Searching crystals of space group I-42m for a given effective hole mass

The search covers 13 crystals of space group I-42m and seeks an effective hole mass of 0.53 mₑ, within 0.04 mₑ. Each step is one PBEsol calculation in VASP 6.6.1. From earlier calculations, the candidates have the following band gaps:

```
candidate   band gap (eV)
TiAg4S4              1.22
Hf3SnS8              0.98
Ga3AlN4              2.30
BaLi2GeSe4           1.19
NaGdTi2O6            2.09
Ga2CdSiAs4           0.34
Mg2AlCuTe4           1.43
BaZrAl2O6            2.99
BaTiAl2O6            1.46
Zr2HfSnO8            3.65
Zn2AlAgSe4           1.04
BaHfAl2O6            3.40
SrHfAl2O6            3.21
```

Guide: among crystals of space group I-42m, earlier results link a larger band gap with a larger effective hole mass in most cases. TiAg4S4 is calculated first and gives 1.22 mₑ. The value exceeds the target, so the choice moves to a smaller band gap. Ga2CdSiAs4 (0.34 eV) gives 0.07 mₑ. Drawing a straight line through the last two results gives a band gap of about 0.69 eV. The closest remaining crystal is Hf3SnS8, at 0.98 eV, with 0.55 mₑ. This crystal meets the target 0.53 mₑ, and the search ends.